### Exercise: adjusting the strain along [111] under uniaxial stress to set the band gap of AlAs (zinc blende)

Using Elk with WC, we search for the strain along [111] under uniaxial stress at which the band gap of AlAs (zinc blende) equals 1.136 eV within 0.010 eV. Structural relaxation was done beforehand, with PBE. The set of available settings is limited to -3, -2, -1 and 0 %.

A first run at 0 % yields 1.388 eV. At the extreme setting the value is too high. With no setting further out to try, the search has to continue on the opposite side, and -2 % is the next candidate. Its result is 1.227 eV. A linear estimate from the last two runs puts the target at about -3.1 %. The nearest setting we can use is -3 %, giving 1.132 eV. This result is close enough to the target, so no further runs are needed.